Which of 12 crystals of space group P-43m has a mean nearest-neighbour distance of 2.60 Å, within 0.03 Å? This is found by calculations with GFN1-xTB in tblite, one candidate at a time. The candidates are listed below, with their known mean atomic mass.

| candidate | mean atomic mass (u) |
|---|---|
| Ga3InP4 | 55.99 |
| SiGe4C3 | 44.33 |
| B4AsP3 | 26.39 |
| Si3GeC4 | 25.62 |
| In4SbP3 | 84.25 |
| Ag4BrCl3 | 77.22 |
| Ti4GeC3 | 37.52 |
| Ga4AsN3 | 49.48 |
| Ge7C | 65.05 |
| Ge3Sn5 | 101.43 |
| In4AsP3 | 78.39 |
| InB3P4 | 33.89 |

For crystals of space group P-43m, earlier results indicate that mean atomic mass and mean nearest-neighbour distance mostly rise together. The candidates are chosen with this in mind.

The first candidate is B4AsP3. Its mean nearest-neighbour distance comes out as 1.99 Å. Too low a value is found. Next comes In4SbP3, whose mean atomic mass is higher, at 84.25 u. The result is 2.62 Å. This crystal is accordingly the one looked for, and no further crystals are examined.